**On the biaxial strain in the (11-20) plane at which Si3Ge2 (R-3m) attains a prescribed mean nearest-neighbour distance**

The question is at which biaxial strain in the (11-20) plane the mean nearest-neighbour distance of Si3Ge2 (R-3m) reaches 2.4606 Å, to within 0.0020 Å. Calculations with tblite at the GFN1-xTB level are used to answer it. Calculations are, however, available only at 0, +1.5, +3 and +4.5 %, so the answer must be drawn from these settings alone.

The first run, at 0 %, gives 2.4441 Å. It is known that stretching a crystal usually moves its atoms apart. As the result obtained so far is too low, the search moves accordingly to +3 %, where the value is 2.4696 Å.

On a linear estimate, the target should be met at approximately +1.9 %. The closest setting on offer is +1.5 %, and there the result is 2.4592 Å. With the target met to within the tolerance, nothing further is required.